We look for a crystal with an electron affinity of 5.946 eV within 0.060 eV among 8 films with (0001) faces. Each candidate gets its own rSCAN calculation in VASP. We take the crystal structures from an earlier relaxation with PBEsol.

We start from the band gap of the candidates, which earlier calculations provide and the following table shows.

```
candidate	crystal structure	film	band gap (eV)
In2S3(0001)	R-3c	11.7 Å	1.2
GeO2(0001)	P3_221	9.5 Å	4.0
Ga2O3(0001)	R-3c	13.5 Å	3.5
Si2SO3(0001)	–	7 Å, S at the surface	3.4
SiO2(0001)	P3_221	10.9 Å	4.3
Si2SeO3(0001)	–	7 Å, Se at the surface	2.8
Al2O3(0001)	R-3c	10.8 Å	5.6
Sc2O3(0001)	P-3m1	22.2 Å	4.1
```

Earlier results on films with (0001) faces guide the search. In that group, crystals whose band gap is larger mostly have a smaller electron affinity.

Ga2O3(0001) comes first. Its electron affinity is 3.863 eV.

Since the value is too low, we choose In2S3(0001), with a smaller band gap of 1.2 eV, and obtain 5.964 eV.

That matches the target 5.946 eV within the tolerance, and the search stops at this crystal after two runs.